The task is to find the shear strain between [0001] and [11-20] at which CdTe (wurtzite) has a band gap of 1.293 eV, to within 0.004 eV. The calculations use GLLB-SC in GPAW. The crystal structures were relaxed beforehand with HSE06, a different method from the one used for the values here. The data set covers the settings 0, +1.5, +3 and +4.5 % and no others.

The first run, at 0 %, gives 1.374 eV. The search began at one boundary of the settings, where the value proved too high. Moving to the only side left, it tries +3 % and finds 1.329 eV.

From the last two runs, a linear estimate places the target at roughly +5.4 %. The next run is at +4.5 %, the closest available setting, and yields 1.294 eV. This is within the tolerance, so the search ends here.